# Which biaxial strain in the (111) plane gives Cu3Pd (Cu3Au type) the wanted density

For Cu3Pd (Cu3Au type), we look for the biaxial strain in the (111) plane at which the density equals 10.09 g/cm³ to within 0.02 g/cm³. Each run uses PBEsol in the unnamed plane-wave code. The setting can take the values -1, 0, +1 and +2 %, and runs at intermediate settings are not possible.

We start at −1 % and obtain 10.22 g/cm³. So far the result is too high. It is known that stretching a crystal usually lowers its density. This points to 0 % as the next setting, which yields 10.10 g/cm³. With this, the target is met and the search is complete.